## Searching among films with (100) faces for a target density of states near the Fermi level

We have 10 films with (100) faces and want one with a density of states near the Fermi level of 0.57 states/eV per atom, give or take 0.01 states/eV per atom. The density of states near the Fermi level is calculated with r2SCAN+D3(BJ)-ATM, using the unnamed plane-wave code, for one crystal at a time. Earlier calculations provide the mean nearest-neighbour distance for all candidates, listed here.

| candidate | crystal structure | film | mean nearest-neighbour distance (Å) |
|---|---|---|---|
| ZrPd7As2(100) | I4/mmm | 8.1 Å | 2.54 |
| TiIrO4(100) | Cmmm | 12.7 Å | 1.91 |
| HfTiSi3Ge(100) | C2 | 6.5 Å | 2.54 |
| ZrZnAgC2(100) | I-4m2 | 8.1 Å | 2.10 |
| Ti4O5(100) | I4/m | 6.6 Å | 1.97 |
| NbSiAs(100) | P4/nmm | 10.4 Å | 2.57 |
| TiGe2(100) | Fddd | 6.2 Å | 2.53 |
| ThCu2Si2(100) | I4/mmm | 8.2 Å | 2.49 |
| Ti3MoSi2C6(100) | C2 | 4.8 Å | 1.86 |
| LaTiO3(100) | Pnma | 5.6 Å | 2.01 |

For films with (100) faces, earlier results give a useful rule: the mean nearest-neighbour distance and the density of states near the Fermi level mostly rise together, so a larger mean nearest-neighbour distance points to a higher density of states near the Fermi level. We let this guide the search.

We begin with TiGe2(100), which gives 0.75 states/eV per atom. Too high. We therefore choose ZrZnAgC2(100), with a smaller mean nearest-neighbour distance of 2.10 Å, and obtain 0.28 states/eV per atom. Too low. We therefore choose ThCu2Si2(100), with a larger mean nearest-neighbour distance of 2.49 Å, and obtain 0.43 states/eV per atom. After three runs, the search ends without a match. The results so far, together with the rule that guided the search, place the wanted crystal at a mean nearest-neighbour distance between 2.49 Å and 2.53 Å, but none of the untried candidates falls in that range. The closest result was that of ThCu2Si2(100), at 0.43 states/eV per atom.